The question is which of 10 crystals that contain indium has a band gap of 1.70 eV, within 0.10 eV. Candidates were calculated one after another with RPBE using GPAW. Prior to these calculations, the structures were relaxed with PBEsol.

The mean atomic mass of each candidate is already known and is listed below.

```
candidate  structure  mean atomic mass (u)
Ga2InAsN2       P3m1                  59.5
GaIn3P4        P-43m                  67.3
AlInAs2          R3m                  72.9
InAgAsCl         R3m                  83.3
GaInO3      P6_3/mmc                  46.5
InAs        wurtzite                  94.9
AlGaIn2P4         Cm                  56.3
AlInO3      P6_3/mmc                  38.0
Ga2InAsP2       P3m1                  65.2
ScGa2InO6         R3                  39.5
```

Earlier results for crystals that contain indium show that those with a higher mean atomic mass mostly have a smaller band gap. This relation was used to guide the choice of candidates.

The search was begun with ScGa2InO6, for which 2.86 eV was obtained. Too high a result led to the choice of a crystal with a higher mean atomic mass, namely Ga2InAsN2 (59.5 u), which yielded 0.00 eV. By a linear estimate from the two latest results, the target corresponds to a mean atomic mass of about 47.6 u. The closest remaining candidate, GaInO3 at 46.5 u, yielded 1.68 eV. Since the result corresponds to the target of 1.70 eV, this crystal was taken as the one sought.